Share of Zn replaced by Mg needed for a target density of KZn4AsO3 (P-6m2)

Aim: find the share of Zn replaced by Mg at which the density of KZn4AsO3 (P-6m2) reaches 4.1 g/cm³, within 0.1 g/cm³. Calculations with PBE in VASP 6.6.1 answer this. Runs are possible only at 0, 25, 50, 75 and 100 %.

The search starts at 100 %. The result is 2.6 g/cm³. Run 1 was at an end of the available range. The value was too low. The search continues on the one remaining side. Setting 50 % gives 3.6 g/cm³. A linear estimate from the last two runs gives about 25 %. The run is made at 25 %, the nearest setting. Result: 4.1 g/cm³. This is close enough. The search stops.